Using PET-OMat-S in UPET, we looked for the biaxial strain in the (10-10) plane at which the mean nearest-neighbour distance of Li8SnO6 (R-3) comes to 1.923 Å, allowing a deviation of 0.002 Å. Calculations are available only at -2, -1, 0, +1 and +2 %, so the answer is limited to these settings.

A first calculation at −2 % yields 1.919 Å. The value so far is too low, and since stretching a crystal usually moves its atoms apart, the next run moved to −1 %, which gave 1.929 Å. Since the target of 1.923 Å lies between the results for −2 % and −1 %, which are neighbours among the available settings, and neither is within the tolerance, the search finds no suitable setting. The best is −2 % with 1.919 Å. A straight line through both results meets the target near −1.6 %.